Among crystals that contain ruthenium, a crystal with a given Debye temperature

One at a time, 13 crystals that contain ruthenium are calculated with PET-OMat-S in UPET until one shows a Debye temperature of 307.6 K, within 8.0 K.

Values of the volume per atom for all candidates are available from earlier calculations and appear below.

```
candidate    structure  volume per atom (Å³)
RuWN2               Cc                 10.61
NiPtRu2           C2/m                 13.56
Ni2RuGe6         P-3m1                 16.23
Ru4Ge3Pb            R3                 15.87
NiRu3Si8         Pm-3m                 14.82
Ru2TeSe3          P2_1                 19.13
Al4Ni3Ru        P4/mmm                 12.43
TaCoAgRu          Pmmm                 14.64
CoRu2Si6         P-3m1                 14.46
Zr2Ru3MoSi3       Amm2                 15.38
NiRhRu            I4mm                 12.95
Hf3RuN4           R-3m                 11.10
NiAgRu2         I4/mmm                 13.93
```

The choice is guided by earlier results for crystals that contain ruthenium: in these, a larger volume per atom mostly comes with a lower Debye temperature.

To begin with, Ni2RuGe6 is calculated and yields 250.8 K.

With the result below the target, TaCoAgRu is chosen for its smaller volume per atom of 14.64 Å³. It gives 387.2 K.

A straight line through the last two results puts the target at a volume per atom of about 15.57 Å³. Of those left, Zr2Ru3MoSi3 comes nearest (15.38 Å³), and it gives 450.7 K.

For Zr2Ru3MoSi3, the result moved away from the target, against the rule of thumb, so the volume per atom is evidently not all that counts. The search goes on. With the result above the target, Ru4Ge3Pb is chosen for its larger volume per atom of 15.87 Å³. It gives 302.1 K.

Since this is within the tolerance of the target value, this crystal is the one that was looked for, found after four runs.